This section searches 11 crystals of two elements for a refractive index of 1.98, within 0.03. Each candidate is calculated in turn with PBEsol in VASP. For each candidate, the minimum direct gap is already known from previous calculations. The table collects these values.

```
candidate         minimum direct gap (eV)
ScCl3 (P6_3/m)                       3.09
TlBr (CsCl type)                     1.59
KI (CsCl type)                       3.68
CaS (rock salt)                      3.00
BAs (wurtzite)                       2.13
B2O3 (P3_121)                        6.59
TlCl (rock salt)                     2.09
SnF2 (fluorite)                      3.32
Si3N4 (P31c)                         4.61
ZrO2 (rutile)                        3.59
Rb2S (P6_3/mmc)                      2.04
```

For crystals of two elements, earlier results link minimum direct gap and refractive index. A higher value of one mostly comes with a lower value of the other. The choice of candidates follows this. A first calculation for TlBr yields a refractive index of 2.58. This result is too high. A crystal with a larger minimum direct gap is therefore next. This is KI, with a minimum direct gap of 3.68 eV. It gives 1.84. A linear estimate gives about 3.28 eV for the minimum direct gap. Among the remaining crystals, SnF2 at 3.32 eV is nearest. It gives 1.97. The result matches the target of 1.98 within the tolerance. The search ends with this crystal.